The question is at which biaxial strain in the (110) plane the density of Ti4NiRu5 (P4/mmm) reaches 8.93 g/cm³, within 0.01 g/cm³. Calculations with PET-OMat-S in UPET 0.3.1 are used to answer it. No settings other than -1.5, -1, -0.5 and 0 % could be computed in this series.

A first calculation was made at 0 %. It gave 8.83 g/cm³.

Given that stretching a crystal usually lowers its density, a value that is too low indicates on which side the next setting should lie. Accordingly, -0.5 % was chosen and gave 8.88 g/cm³.

The last two results, joined by a straight line, indicate roughly -1.00 %. At -1 %, the closest setting, the result was 8.93 g/cm³.

The target is thus met within the tolerance, and the search concludes.